# Searching crystals that contain tellurium for a target band gap

Using G0W0@PBE in VASP 6.6.1, we work through 12 crystals that contain tellurium, one at a time, in search of a band gap of 5.574 eV within 0.100 eV. Before these calculations, the crystal structures are relaxed with PBEsol.

Each candidate comes with a known mean atomic mass, collected in the table below.

| candidate | structure | mean atomic mass (u) |
|---|---|---|
| MgPbTeSe | R3m | 109.5 |
| CdTe | P6_422 | 120.0 |
| Zn4Te3Se | P-4m2 | 90.4 |
| TiFeTe | half-Heusler | 77.1 |
| LiAlTe2 | I-42d | 72.3 |
| Zn2TeS | P-4m2 | 72.6 |
| Ba2SrTeO6 | R-3 | 58.6 |
| Ca4TeS3 | Pm-3m | 48.0 |
| Al2Te3 | R3 | 87.4 |
| HgTe | P3_221 | 164.1 |
| Ge2Bi2Te5 | Cm | 133.5 |
| Rb2Te | antifluorite | 99.5 |

Earlier results for crystals that contain tellurium show that those with a higher mean atomic mass mostly have a smaller band gap. This guides the choice of candidates.

1. The first candidate is HgTe, and its band gap comes out as 0.643 eV.
2. To bring the result up, we take a crystal with a lower mean atomic mass, namely Ba2SrTeO6 at 58.6 u. Its result is 5.566 eV.

This crystal meets the target of 5.574 eV, and the search stops.